Finding the right change in volume per atom among yttrium-doped crystals that contain oxygen

Which of 14 yttrium-doped crystals that contain oxygen has a change in volume per atom of 2.35 %, to within 0.20 %? To find out, the change in volume per atom is calculated for one candidate at a time with r2SCAN in VASP. Here are the candidates alongside their distance to the site's neighbours, as found in earlier calculations.

```
candidate   crystal structure                     defect  mean distance to neighbours (Å)
MgO2                     Pa-3  Y-doped, cell of 48 atoms                             2.24
Zn3CdO4                    Pm  Y-doped, cell of 32 atoms                             2.14
SrSiO3       cubic perovskite  Y-doped, cell of 40 atoms                             2.54
Zr3HfO8                  Amm2  Y-doped, cell of 24 atoms                             2.29
ScTaO4                   P2/c  Y-doped, cell of 24 atoms                             2.24
Sc2TaNbO8                  P2  Y-doped, cell of 24 atoms                             2.25
ZrNbO4                  P-4m2  Y-doped, cell of 24 atoms                             2.24
BaSrHfTiO6              F-43m  Y-doped, cell of 40 atoms                             2.74
BaO2                   I4/mmm  Y-doped, cell of 24 atoms                             2.57
LaCeO2                   R-3m  Y-doped, cell of 28 atoms                             2.38
Sc2Si2O7                 C2/m  Y-doped, cell of 33 atoms                             2.29
MgZn3O4                  P3m1  Y-doped, cell of 32 atoms                             2.13
Bi2SeO2                I4/mmm  Y-doped, cell of 25 atoms                             2.29
KLaO2                    R-3m  Y-doped, cell of 28 atoms                             2.33
```

Previous results for yttrium-doped crystals that contain oxygen suggest a useful rule: where the distance to the site's neighbours is larger, the change in volume per atom is mostly smaller. The search makes use of this.

First up is Y-doped Sc2Si2O7: its change in volume per atom comes out at 1.48 %.

The result falls short, pointing to a crystal with a smaller distance to the site's neighbours. We take Y-doped MgO2, at 2.24 Å, and obtain 2.98 %.

A linear estimate from the two latest results places the target at about 2.26 Å in distance to the site's neighbours. Y-doped Sc2TaNbO8, at 2.25 Å, is the closest remaining candidate, giving 2.24 %.

With that result, the search has found its crystal, after three runs.